Goal: find the share of Cd replaced by Hg at which the lattice parameter c of ZnCd2Te3 (Cc) reaches 7.764 Å, within 0.001 Å. Calculations with PBEsol in the unnamed plane-wave code answer this. Possible settings: 0, 25, 50, 75 and 100 % only.

The first run, at 25 %, gives 7.757 Å. The value is below the target. A single run says nothing about direction, so 75 % is tried as well and gives 7.772 Å. Following a straight line through the last two runs, about 48 % should hit the target. At 50 %, the nearest setting available, the result is 7.764 Å. This is within the tolerance, so the search ends.